# The band gap of crystals that contain silicon and the choice of a candidate

The aim is to find, among 12 crystals that contain silicon, one with a band gap of 2.24 eV within 0.20 eV. Candidates are calculated one at a time with HSE06 in VASP. The structures used were those relaxed previously with r2SCAN, a separate method.

The table below gives the known mean atomic mass of every candidate.

```
candidate,structure,mean atomic mass (u)
SiGeO4,I4_1md,27
Si5Sn,Imm2,43
Si9Ge,R3m,33
Si10GeSn5,P2,59
SiGe,P6_3mc,50
Si3SnO8,C2/m,28
SiGe3,R3m,61
Hf2NbSiC4,P3m1,66
Ba2TiSiO6,Fm-3m,45
Mg4SiGe,P4/mmm,33
ZrSiS,P4/nmm,50
Si7PbC8,F-43m,31
```

Earlier results for crystals that contain silicon show that those with a higher mean atomic mass mostly have a smaller band gap. This guides the choice of candidates.

First, Hf2NbSiC4 is calculated, giving 0.00 eV.

Since the result is too low, SiGe is chosen next for its lower mean atomic mass of 50 u. The result is 1.10 eV.

The value lies below the target. The next candidate has a lower mean atomic mass: Si5Sn, at 43 u, which gives 0.90 eV.

The result for Si5Sn does not follow the rule of thumb and lies further from the target. Factors other than the mean atomic mass must matter, so the search is continued. Since the result is too low, Si9Ge is chosen next for its lower mean atomic mass of 33 u. The result is 1.12 eV.

As the value is below the target, Si3SnO8 is tried next, having a lower mean atomic mass (28 u). It yields 5.42 eV.

As the value is above the target, Si7PbC8 is tried next, having a higher mean atomic mass (31 u). It yields 2.30 eV.

With the target at 2.24 eV, this result is close enough, and the search concludes with this crystal.